The target was a volume per atom of 11.746 Å³, within 0.050 Å³, for Ti2Mo2CN (Imm2), to be reached by choosing the biaxial strain in the (100) plane. The calculations were done with PET-MAD-S 1.6 in UPET. No runs were possible at settings other than -4.5, -3, -1.5 and 0 %.

The first calculation was done at -4.5 % and gave 11.655 Å³. The last value was too low. The next setting, -1.5 %, was taken from the side indicated by the fact that stretching a crystal usually gives it more volume, and the run gave 12.161 Å³. With the target between the values at -4.5 % and -1.5 %, the next setting was -3 %, which gave 11.912 Å³. No setting met the target. The target of 11.746 Å³ lay between the results for the neighbouring settings -4.5 % and -3 %, but neither result was within the tolerance. The closest was -4.5 %, with 11.655 Å³. A straight line between the two results reaches the target at about -4.0 %.